The search concerned 14 crystals of three elements. A band gap of 1.04 eV, with a tolerance of 0.20 eV, was to be found, and the candidates were calculated one at a time at the HSE06@PBE level with GPAW. All structures had been relaxed previously, using r2SCAN.

The table below gives the previously known mean atomic mass of each candidate.

```
candidate	structure	mean atomic mass (u)
MgCN2	R-3m	16.1
NaCaP	P-62m	31.3
PtSnSe	P2_13	130.9
Mg3Te2Se	C222	67.8
K5NaS3	P-62m	35.0
HfSnO4	Pmn2_1	60.2
AgReO4	I4_1/a	59.7
In6AsP5	C222	76.6
InTlTe2	I4/mcm	143.6
Si3GeO8	P-4	23.7
ZrSi3O8	P3	25.3
LaAlO3	Imma	42.8
GeClF	P4/nmm	42.4
MoPb2O5	C2/m	73.8
```

Earlier results for crystals of three elements show that those with a higher mean atomic mass mostly have a smaller band gap. This is used to guide the choice of candidates. The calculations began with Mg3Te2Se, whose band gap came out as 1.93 eV. A result above the target was obtained, so In6AsP5 was selected, having a higher mean atomic mass of 76.6 u. The calculation gave 1.04 eV. This crystal is therefore the one that was sought, and the search is ended.